Among 9 crystals that contain mercury, one with a minimum direct gap of 1.2 eV is sought. The tolerance is 0.1 eV. Calculations run one by one with Quantum ESPRESSO and rev-vdW-DF2.

Earlier calculations give the volume per atom of each candidate. The table lists these values.

\begin{tabular}{lrr}
\hline
candidate & structure & volume per atom (Å³) \\
\hline
HgI2 & Cmc2\_1 & 40.02 \\
HgI2 & P4\_2/nmc & 40.71 \\
HgBr2 & P4\_2/nmc & 33.32 \\
HgCl2 & R-3m & 26.06 \\
HgBr2 & Cmc2\_1 & 32.63 \\
HgAsI2N & Amm2 & 32.42 \\
HgF & I4/mmm & 18.88 \\
HgCl2 & Cmc2\_1 & 28.80 \\
Hg3Bi2S2Cl8 & C2/m & 26.95 \\
\hline
\end{tabular}

For crystals that contain mercury, the volume per atom and the minimum direct gap tend to move in opposite directions. A larger volume per atom usually means a smaller minimum direct gap. The search uses this pattern.

1. First, HgF is calculated. It gives 2.5 eV.
2. The value is too high. The search moves to a larger volume per atom. For HgAsI2N, with 32.42 Å³, the result is 1.2 eV.

This is the crystal sought. The search stops after two runs.